In this section I look among 11 crystals of space group Cm for one whose minimum direct gap is 1.366 eV, to within 0.050 eV. Each candidate was calculated in turn with r2SCAN, using GPAW 26.7.0. The geometries come from an earlier relaxation with PBE. I list here the mean atomic mass of the candidates, a quantity already available for all of them.

```
candidate    mean atomic mass (u)
CdSiGe2S5                   49.56
Ga5SbAs4                    77.01
AlGa3Sb3P                   79.05
Al4SbAsP2                   45.82
Zn4TeSe3                    78.25
Si11Ge                      31.80
SiGe2SnS5                   50.26
Al2Ga2Sb3As                 79.20
Sc2AlInN4                   35.97
K2Na3Ag3Se4                 65.56
ScAlIn2N4                   44.70
```

Among crystals of space group Cm, a higher mean atomic mass has mostly gone together with a smaller minimum direct gap in earlier results, and I let this guide my choice.

I began with ScAlIn2N4, for which the minimum direct gap comes out as 1.635 eV.

Since the value exceeds the target, the next candidate should have a higher mean atomic mass. I chose SiGe2SnS5 (50.26 u) and obtained 1.320 eV.

With this, I have found the crystal sought. The search took two runs.